ZrTa6C7 (C2/m): the biaxial strain in the (001) plane that gives a density of 12.631 g/cm³ within 0.030 g/cm³ is sought. Each run uses r2SCAN in VASP. Only 0, +1, +2 and +3 % are open for calculation.

Run 1: +2 %, result 12.788 g/cm³.

Current result: too high. Because stretching a crystal usually lowers its density, +3 % is the setting to try next. The run gives 12.613 g/cm³.

Close enough to the target of 12.631 g/cm³. Search finished.

An interpolation puts exactly 12.631 g/cm³ at roughly +2.90 %.